At which strain along [010] under uniaxial stress does the transverse strain of Ti4CN3 (Cmmm) come to 0.279 %, within 0.050 %? Calculations with GFN1-xTB, run in tblite, are used to settle this. No runs can be made between the listed settings, which are -1.6, -0.8, +0.8 and +1.6 %.

A first calculation at −1.6 % yields 0.519 %. It is known that a crystal that is stretched in one direction usually shrinks across it. With the value so far too high, the workflow continues on the side this indicates and calculates −0.8 %, which yields 0.259 %. With this, the target of 0.279 % is met within the tolerance, and no further runs are needed.